**C-axis Drude plasma energy of W (bcc) as a function of biaxial strain in the (111) plane**

Which biaxial strain in the (111) plane brings the c-axis Drude plasma energy of W (bcc) to 7.97 eV, within 0.02 eV? LDA calculations in VASP are made at several settings to find out. Runs are available only at -2, -1, +1 and +2 %.

The first run, at +1 %, gives 8.06 eV. The value is above the target. To find the direction, a second run is made at +2 %, giving 7.96 eV. This is within the tolerance. The search ends after two runs.